In this example we had 8 crystals that contain phosphorus and wanted to find one with a band gap of 1.0 eV, within 0.1 eV. We calculated the band gap with PBEsol in PySCF, one candidate at a time. We did not relax the structures in this step. They had already been relaxed with r2SCAN. To guide the search, we used the mean atomic mass, which was already known for all candidates. The table below gives it.

| candidate | mean atomic mass (u) |
|---|---|
| In3SbAsP (Imm2) | 95 |
| Cs3P2BrCl8 (C2/m) | 59 |
| Y3InP2N2 (P4/mmm) | 59 |
| Ga4BiP3 (P-43m) | 73 |
| Al3GaIn2P6 (P3m1) | 47 |
| Y3InP4 (Pm-3m) | 63 |
| AlInAsP (R3m) | 62 |
| CsZnP (P-6m2) | 76 |

We used a trend seen in earlier results for crystals that contain phosphorus: those with a higher mean atomic mass mostly had a smaller band gap. This guided which candidate we picked.

1. Our first calculation was for Y3InP2N2, which gave 0.0 eV.
2. Too low. We moved to a crystal with a lower mean atomic mass and chose Al3GaIn2P6, at 47 u. Its result was 1.0 eV.

This crystal met the target of 1.0 eV within the tolerance, so we stopped.